Which of 14 crystals of space group R3m has a minimum direct gap of 1.742 eV, within 0.070 eV? The minimum direct gap is calculated for one candidate at a time with r2SCAN+rVV10 in VASP 6.6.1. The geometries come from a prior relaxation with PBEsol, a method other than the one used for the properties.

The mean atomic mass of each candidate is already known and is listed below.

| candidate | mean atomic mass (u) |
|---|---|
| Si2GeSn | 62 |
| AlIn3As4 | 84 |
| MgZn2CdO4 | 41 |
| ZnCdO2 | 52 |
| GeSnTeSe | 99 |
| TiSi3C4 | 23 |
| Mg4HgTe5 | 94 |
| Ag2IBr | 106 |
| Ga3PO7 | 32 |
| InGaZnO4 | 45 |
| TiSi2N4 | 23 |
| AlIn3P4 | 62 |
| Cd4HgS5 | 81 |
| Al3Ga2AsP4 | 42 |

Earlier results for crystals of space group R3m show that those with a higher mean atomic mass mostly have a smaller minimum direct gap. This guides the choice of the next candidate.

We start with GeSnTeSe. Its minimum direct gap comes out as 0.265 eV. Because the last result falls short of the target, Si2GeSn is taken next for its lower mean atomic mass of 62 u. Its result is 0.171 eV. Si2GeSn takes the value further from the target, not closer, which shows that the mean atomic mass is only part of the picture. The search carries on. Since the value is too low, the next crystal should have a lower mean atomic mass. The choice is TiSi3C4, at 23 u, and it yields 1.789 eV. That is within the tolerance, so this is the crystal the search was meant to find.